Among 10 crystals of space group I4_1md that contain oxygen, a crystal with a Debye temperature of 604.0 K, within 10.0 K, is sought. The candidates are calculated individually with PBEsol in the unnamed code.

The table below lists the mean nearest-neighbour distance of each candidate, taken from previous calculations.

\begin{tabular}{lr}
\hline
candidate & mean nearest-neighbour distance (Å) \\
\hline
VSiO4 & 1.7784 \\
InIrO4 & 1.9539 \\
HfTiO4 & 1.9635 \\
IrWO4 & 1.9620 \\
SnSiO4 & 1.8104 \\
AlIrO4 & 1.8867 \\
MoSnO4 & 2.0177 \\
GaIrO4 & 1.9281 \\
IrRuO4 & 1.9428 \\
NbVO4 & 1.9483 \\
\hline
\end{tabular}

Among crystals of space group I4_1md that contain oxygen, a larger mean nearest-neighbour distance has in earlier results mostly gone together with a lower Debye temperature. The search makes use of this tendency.

1. The first candidate is HfTiO4, with a Debye temperature of 564.0 K.
2. Since the value falls short of the target, the next candidate has a smaller mean nearest-neighbour distance. This is IrRuO4 (1.9428 Å), which yields 505.5 K.
3. Against expectation, IrRuO4 gives a value further from the target. Mean nearest-neighbour distance evidently does not decide the outcome alone, and the search proceeds. Being too low, the last result points to a smaller mean nearest-neighbour distance. AlIrO4, with 1.8867 Å, is calculated next and gives 604.2 K.

This candidate satisfies the target within the tolerance, which completes the search after three runs.